### Screening point defects in crystals that contain selenium by change in volume per atom

The task: find, among 11 point defects in crystals that contain selenium, a crystal whose change in volume per atom is −0.708 %, within 0.090 %. Each candidate gets its own PBE+D3(BJ) calculation in GPAW 26.7.0.

From earlier calculations, each candidate has the following distance to the site's neighbours:

| candidate | crystal structure | defect | mean distance to neighbours (Å) |
|---|---|---|---|
| NbWSe2S2 | P3m1 | Fe-doped, cell of 24 atoms | 2.41 |
| ZrHf3SeS7 | Cm | Y-doped, cell of 24 atoms | 2.67 |
| W4Se3S5 | P3m1 | Mo-doped, cell of 36 atoms | 2.47 |
| GaIn3Se3S | P3m1 | As-doped, cell of 32 atoms | 2.46 |
| Nb2Mo2Se3S5 | P3m1 | 11.1% Sb | 2.95 |
| NbWSe4 | P-6m2 | V-doped, cell of 24 atoms | 2.50 |
| WTeSe | P-6m2 | Mo-doped, cell of 24 atoms | 2.70 |
| PtSnSe3S | P3m1 | Cl-doped, cell of 24 atoms | 2.56 |
| Pt2Se3S | P3m1 | 16.7% I | 2.78 |
| TaWSe3S | P3m1 | Bi-doped, cell of 24 atoms | 3.03 |
| Al4TeSeS2 | P3m1 | 25% Zn | 2.33 |

The choice follows a trend seen in earlier results for point defects in crystals that contain selenium. Those with a larger distance to the site's neighbours mostly have a larger change in volume per atom.

Our first choice, Al4TeSeS2 with 25% Zn, yields −1.216 %. Since the value lies below the target, we move to a larger distance to the site's neighbours and take Fe-doped NbWSe2S2, at 2.41 Å. It yields −1.050 %. We fit a straight line to the last two results and read off a distance to the site's neighbours of about 2.57 Å. Next is Cl-doped PtSnSe3S, whose distance to the site's neighbours of 2.56 Å is closest. It gives −0.109 %. Linear estimate: a distance to the site's neighbours of about 2.46 Å. Among the remaining crystals, As-doped GaIn3Se3S (2.46 Å) comes nearest, and its result is −0.699 %. With this crystal the search is complete after four runs, since it is the one we are looking for.